At what pressure does Sr2ZnWO6 (Fm-3m) have a mean nearest-neighbour distance of 2.0975 Å, to within 0.0010 Å? I find out with calculations in GPAW, using PBEsol. Calculations can be done at 0, 2, 4 and 8 GPa and at no other settings.

At 0 GPa the result is 2.1047 Å.

Because pressure usually brings the atoms closer together, a value that is too high tells me which side to search. I choose 2 GPa and obtain 2.0981 Å. This is within the tolerance, so I stop here.